Screening of crystals that contain ruthenium for a target volume per atom

The volume per atom of 14 crystals that contain ruthenium is computed candidate by candidate at the LDA level in VASP until a value of 12.76 Å³ within 0.20 Å³ is obtained.

The following table gives the mean atomic mass of each candidate, which is known in advance.

```
candidate  structure  mean atomic mass (u)
Ga2IrRu       P4/mmm                108.18
Ru5Mo             Cm                100.22
RuP2            Pnnm                 54.34
NbIr2RuO8       Cmmm                 58.87
RhRu2           C2/c                101.68
Ba2TiRuO6     P4/mmm                 51.96
CuRuMo2         Cmmm                 89.13
CoRu3           Cmmm                 90.54
VRu        CsCl type                 76.01
LiIn2Ru      Heusler                 84.41
BaRu2As2      I4/mmm                 97.86
IrRu2MoO8       Cmm2                 51.53
RuW          WC type                142.45
Ru2BC           R-3m                 56.24
```

In previous results for crystals that contain ruthenium, the mean atomic mass and the volume per atom tend to rise together, so a higher mean atomic mass is taken to indicate a larger volume per atom when candidates are selected.

The first candidate, NbIr2RuO8, yields a volume per atom of 10.75 Å³.

Since this result is too low, a crystal with a higher mean atomic mass is selected next: VRu, with 76.01 u, which gives 12.85 Å³.

With this value, the target of 12.76 Å³ is reached, and this crystal was taken as the answer after two runs.